In-plane stress of InAgO2 (R-3m) as a function of biaxial strain in the (0001) plane

This memo describes a search for the biaxial strain in the (0001) plane at which InAgO2 (R-3m) has an in-plane stress of 1.8 GPa, with a tolerance of 0.2 GPa. The calculations use PBEsol in VASP. Calculations are available only at the following settings: -1, -0.5, +0.5 and +1 %.

The starting point is −0.5 %. The result there is −1.0 GPa. With the result too low, the next setting is chosen on the side indicated by physics: more stretching needs more tensile stress. The run at +1 % returns 1.9 GPa. The result is close enough to the target, and the search stops after two runs.